Finding the thickness of a film with (110) faces at which Si3Ge2C3 (Fmm2) reaches a target mean nearest-neighbour distance

We search for the thickness of a film with (110) faces at which the mean nearest-neighbour distance of Si3Ge2C3 (Fmm2) equals 1.9585 Å within 0.0030 Å, using PBEsol in GPAW. Runs can only be done at 4.7, 7.1, 9.5 and 11.9 Å. Nothing in between is available.

At 4.7 Å, the first calculation yields 1.8902 Å. Run 1 was at an end of the available range. The value was too low. The search continues on the one remaining side. Setting 7.1 Å gives 1.9362 Å.

The last step went the right way but not far enough, so the next run is at 11.9 Å. It gives 1.9597 Å. The target of 1.9585 Å is met within the tolerance, and the search finishes after three runs.